For NiF2 (rutile), we want to find the biaxial strain in the (001) plane at which the density comes to 4.74 g/cm³, within 0.01 g/cm³. We answer this with calculations using PBE+U in SIESTA. We cannot choose any setting we like here. The only ones we can run are -2.4, -1.2, 0, +1.2 and +2.4 %.

To start, we run the calculation at +2.4 %. It gives 4.55 g/cm³. Let us use what we know from physics. The current value is too low, and stretching a crystal usually lowers its density. That points us toward +1.2 %, and the calculation gives 4.61 g/cm³. A linear estimate from the last two runs puts the target at about -1.4 %. The nearest setting we can use is -1.2 %, which gives 4.74 g/cm³. This run, at -1.2 %, gives 4.74 g/cm³ and so meets the target. We are done after three runs.

The following table gathers the runs we have just walked through, from first to last.

<table>
<tr><th>strain (%)</th><th>density (g/cm³)</th></tr>
<tr><td>2.4</td><td>4.55</td></tr>
<tr><td>1.2</td><td>4.61</td></tr>
<tr><td>-1.2</td><td>4.74</td></tr>
</table>